Of 15 crystals of space group Pm that contain selenium, I want the one whose density is 6.9 g/cm³, within 0.1 g/cm³. Calculations with PBEsol in VASP 6.6.1 are done for one candidate at a time. Each candidate's mean atomic mass is already available and appears in the table below.

| candidate | mean atomic mass (u) |
|---|---|
| Cd6HgPbSe8 | 107.1 |
| MgZnCd2Se4 | 78.8 |
| Pb8TeSe3S4 | 134.4 |
| Zn2SeS | 60.4 |
| Na2Sb2Te3Se | 93.9 |
| Zn2CdHgSe2S2 | 83.2 |
| MgHg3Se4 | 117.7 |
| Mg2Cd2TeSeS2 | 68.0 |
| Mg2ZnHgTe3Se | 97.0 |
| Zn3CdSe4 | 78.1 |
| Cd4Te3Se | 113.9 |
| La8Te3Se3N4 | 99.3 |
| SnPb3Te2Se2 | 144.2 |
| Mg6TeSe3S2 | 47.9 |
| Sr2TeSeO6 | 47.8 |

For crystals of space group Pm that contain selenium, earlier results suggest that a higher mean atomic mass mostly goes with a higher density, and the choice of candidates follows this.

Starting with Cd4Te3Se, the density is 5.8 g/cm³. Too low, so I pick Pb8TeSe3S4, whose mean atomic mass is higher at 134.4 u. Its result is 8.1 g/cm³. The last two results, on a straight line, call for a mean atomic mass near 123.7 u. MgHg3Se4 comes closest with 117.7 u and gives 6.9 g/cm³. That matches the target of 6.9 g/cm³, and the search stops after three runs.